**Finding the biaxial strain in the (0001) plane that gives K4ZnP2 (R-3m) the wanted density**

Which biaxial strain in the (0001) plane gives K4ZnP2 (R-3m) a density of 1.973 g/cm³, within 0.007 g/cm³? Calculations with PBEsol in SIESTA will tell us. Here the choice is fixed in advance: a run is possible at 0, +1.5, +3 and +4.5 % and at no other setting.

Our first run is at 0 %, and it returns 2.023 g/cm³. So far the result is too high. We know that stretching a crystal usually lowers its density. That points us to +3 %, which comes out at 1.928 g/cm³. Drawing a straight line through these two points, the target falls at roughly +1.6 %. We go to +1.5 %, the closest setting we can use, and get 1.975 g/cm³. Close enough to 1.973 g/cm³, and the search ends after three runs.